I look among 10 crystals that contain lithium for one with a maximum zone-centre phonon frequency without LO shift of 685.8 cm⁻¹, within 20.0 cm⁻¹. Each candidate is calculated separately with SevenNet-0 in SevenNet 0.13.0. Before starting, I list the volume per atom of the candidates, which earlier calculations have already provided.

<table>
<tr><th>candidate</th><th>structure</th><th>volume per atom (Å³)</th></tr>
<tr><td>LiTi2GaO6</td><td>P4/mmm</td><td>11.4</td></tr>
<tr><td>Li2Ta2PbO7</td><td>I4/mmm</td><td>12.3</td></tr>
<tr><td>LiScTe2</td><td>R3m</td><td>34.1</td></tr>
<tr><td>LiLaTiNbO6</td><td>F-43m</td><td>12.5</td></tr>
<tr><td>LiAlSe2</td><td>R3m</td><td>23.6</td></tr>
<tr><td>Na2Li2SeS</td><td>R3m</td><td>21.5</td></tr>
<tr><td>SrLiLaNb3O9</td><td>P3m1</td><td>13.5</td></tr>
<tr><td>LiIn3Fe6Sb3</td><td>P-6m2</td><td>16.9</td></tr>
<tr><td>Li2ScAlO4</td><td>P-3m1</td><td>11.4</td></tr>
<tr><td>LiTaNbAgO6</td><td>R3</td><td>12.0</td></tr>
</table>

In earlier results for crystals that contain lithium, the volume per atom and the maximum zone-centre phonon frequency without LO shift mostly move in opposite directions: a larger volume per atom usually means a lower maximum zone-centre phonon frequency without LO shift. I let this guide the search. The first candidate is Na2Li2SeS, and its maximum zone-centre phonon frequency without LO shift comes out as 274.8 cm⁻¹. This is too low, so I take a crystal with a smaller volume per atom next: LiTi2GaO6, whose volume per atom is 11.4 Å³. It gives 782.7 cm⁻¹. From a linear estimate through the last two results, I expect the target near a volume per atom of 13.3 Å³. The closest remaining candidate is SrLiLaNb3O9, at 13.5 Å³. It yields 693.0 cm⁻¹. This is the crystal I was looking for, so the search ends after three runs.